It is to be found which of 14 crystals that contain zirconium reaches a volume per atom of 13.24 Å³ to within 0.09 Å³. For this, LDA+U calculations in SIESTA are run on one candidate at a time. Each candidate is listed below with its mean atomic mass, which was known beforehand.

| candidate | structure | mean atomic mass (u) |
|---|---|---|
| ZrSnO4 | I4_1/amd | 46 |
| Ba3ZrSn2O9 | Cmmm | 59 |
| ZrTiPb2O6 | I4/m | 65 |
| Zr2HfTiO8 | C222 | 45 |
| ZrTiPb2O6 | P4/mmm | 65 |
| ZrTi2Pb3O9 | P4mm | 64 |
| Ba2ZrTiO6 | Fm-3m | 51 |
| ZrHfTi6O16 | Pmmm | 34 |
| Zr2TiSnO8 | I-4m2 | 40 |
| ZrTiSn2O6 | P4mm | 47 |
| Ba2ZrTiO6 | P4/mmm | 51 |
| ZrMn2SnO6 | R3 | 42 |
| ZrZnO3 | R-3 | 41 |
| Sr2ZrSnO6 | I4/m | 48 |

Earlier results for crystals that contain zirconium show that those with a higher mean atomic mass mostly have a larger volume per atom. This trend is used to guide the choice of candidates.

A first calculation was made for ZrSnO4, giving 12.93 Å³.

The value is too low. The search moves to a higher mean atomic mass. For Ba2ZrTiO6 (Fm-3m), with 51 u, the result is 13.34 Å³.

That is too high, so the next candidate should have a lower mean atomic mass: Sr2ZrSnO6, with a mean atomic mass of 48 u. It gives 13.24 Å³.

With this result, the crystal sought is identified, and the search is stopped.